Goal: find one of 10 films that contain tellurium with an electron affinity of 3.31 eV, within 0.03 eV. Candidates are calculated one by one with WC in SIESTA. The crystal structures were relaxed with r2SCAN before these calculations.

The table lists the band gap of each candidate from earlier calculations.

```
candidate          crystal structure    film  band gap (eV)
SnPb2Te2Se(11-20)              P-3m1   8.9 Å          0.768
GeSn4Te4Se(11-20)                R3m   6.5 Å          0.636
MgZn4Te5(11-20)                  R3m   6.5 Å          1.852
Ge2TeSe(010)                      Cm   8.1 Å          0.863
Sn2Te5(010)                     C2/m   8.6 Å          0.684
Zn5Te4Se(11-20)                  R3m   8.5 Å          1.955
Sc2Ge2Te4Se(010)                  Cm   8.6 Å          0.915
Cd6TeS5(100)                      C2  12.6 Å          1.377
Ge2Sb2Te5(010)                    Cm  12.0 Å          0.538
MgHgTe2(11-20)                   R3m   4.6 Å          2.227
```

Earlier results for films that contain tellurium show that those with a larger band gap mostly have a smaller electron affinity. This guides the choice.

1. First candidate: Ge2Sb2Te5(010). Result: 4.01 eV.
2. Above the target, so we move to a larger band gap. Zn5Te4Se(11-20) has 1.955 eV and gives 3.40 eV.
3. A straight line through the last two results puts the target at a band gap of about 2.164 eV. Among those left, MgHgTe2(11-20) comes nearest (2.227 eV). It gives 3.31 eV.

This crystal is the match. The search took three runs.